The volume per atom of TaNbO5 (P2_1/m) as a function of biaxial strain in the (001) plane, with a search for a target value

The question is which biaxial strain in the (001) plane brings the volume per atom of TaNbO5 (P2_1/m) to 13.3 Å³ within 0.1 Å³. I calculate this with PBEsol in VASP 6.6.1. I can give results for -4.5, -3, -1.5 and 0 % only, since these are the settings at which runs are possible.

My first run is at −1.5 % and yields 13.6 Å³.

The last result was too high. Since stretching a crystal usually gives it more volume, the target lies toward −4.5 %, and that run gave 13.1 Å³.

From a straight line through the last two points, the target should lie at about −3.3 %. The closest setting I can use is −3 %, and it gives 13.3 Å³.

It meets the target of 13.3 Å³ within the tolerance, so I made no further runs.